GaS (R-3m): volume per atom as controlled by biaxial strain in the (0001) plane

The question addressed here is what biaxial strain in the (0001) plane gives GaS (R-3m) a volume per atom of 21.27 Å³, to within 0.07 Å³. Each step is a calculation with r2SCAN+rVV10, carried out in the unnamed plane-wave code. The available settings are limited to -2.4, -1.2, 0, +1.2 and +2.4 %.

At 0 %, the starting point, the result is 21.62 Å³.

It is known that stretching a crystal usually gives it more volume. As the value at this point was too high, −2.4 % was chosen next and returned 20.87 Å³.

On a straight-line estimate the target falls at about −1.1 %, so the next run is at the nearest setting, −1.2 %. It gives 21.24 Å³.

As this is close enough to the target of 21.27 Å³, no further runs were needed.